This study identifies, by calculation, the pressure required for the Debye temperature of YB2 (P6/mmm) to equal 836.4 K within 2.0 K. All runs use PBEsol as implemented in VASP 6.6.1. No settings other than 0, 4, 8 and 12 GPa were included in the calculations.

The search begins at 4 GPa, where the value is 819.8 K.
The value is too low. Since one run alone does not show which way to proceed, a further run is made at 0 GPa, which yields 801.6 K.
From a linear estimate through the last two points, the target should lie at roughly 7.6 GPa. At 8 GPa, the closest available setting, we obtain 835.5 K.
The target is reproduced within the tolerance, and the search terminates at this point.